## Setting the maximum atomic spin moment of SrFeCO2 (P4/mmm) by varying the strain along [001] under uniaxial stress

We search for the strain along [001] under uniaxial stress at which the maximum atomic spin moment of SrFeCO2 (P4/mmm) equals 1.71 μB within 0.01 μB, using PBEsol in Quantum ESPRESSO 7.5. Runs can only be done at -4.5, -3, -1.5 and 0 %. Nothing in between is available.

At 0 %, the first calculation yields 1.91 μB. With the first run at an extreme setting giving too high a value, there was only one way to go, and −3 % was run next, giving 1.71 μB. The target of 1.71 μB is met within the tolerance, and the search finishes after two runs.